The pressure giving a net spin moment per atom of 0.318 μB ± 0.005 μB for TaCrTe4 (P-6m2) is sought. Runs are made with LDA in GPAW. Geometries: relaxed earlier with rev-vdW-DF2. Runs are possible only at the following settings: 0, 1, 2 and 4 GPa.

A first run at 0 GPa gives 0.330 μB. The first run was made at an end of the available range and gave a value that was too high, so only settings on one side remain. 2 GPa was run next and gave 0.292 μB. By a straight line through the two latest results, the target lies at about 0.6 GPa. The run at 1 GPa, nearest to it, gives 0.317 μB. This is within the tolerance, and the search ends.